## A target minimum direct gap among crystals of three elements

Among 14 crystals of three elements, which one reaches a minimum direct gap of 1.786 eV, within 0.100 eV? We calculate the minimum direct gap with LDA in FLEUR, candidate by candidate. Before these calculations, all structures had been relaxed with r2SCAN.

The candidates and their known mean atomic mass:

```
candidate         structure  mean atomic mass (u)
Cs2PtBr6              Fm-3m                 104.5
YGaN2                  P3m1                  46.7
GaInP2                 P3m1                  61.6
Sc4InN5                I4/m                  36.5
MgHfN2             I4_1/amd                  57.7
ScGaO3             P6_3/mmc                  32.5
AlBiO3     cubic perovskite                  56.8
K3Ag3As2               R-3m                  73.8
LiYO2              P6_3/mmc                  32.0
ZrGeO4                 R-3m                  38.0
CaTiO3     cubic perovskite                  27.2
Hf3SnO8               Pm-3m                  65.2
MgCdO2                 R-3m                  42.2
Hf3SiO8                Immm                  57.6
```

Earlier results on crystals of three elements help here. Where the mean atomic mass is higher, the minimum direct gap is mostly smaller. The next candidate is chosen on this basis.

First candidate: GaInP2, with a minimum direct gap of 0.450 eV. We are below the target. We pick a crystal with a lower mean atomic mass. That is LiYO2, with 32.0 u, and it gives 3.299 eV. Drawing a straight line through the last two results gives about 47.7 u for the mean atomic mass. Of those left, YGaN2 (46.7 u) is nearest: 1.048 eV. The linear estimate from the last two results is a mean atomic mass of about 41.9 u. Among the remaining candidates, MgCdO2 is nearest, with 42.2 u. The result is 1.799 eV. That crystal meets the target of 1.786 eV. The search ends after four runs.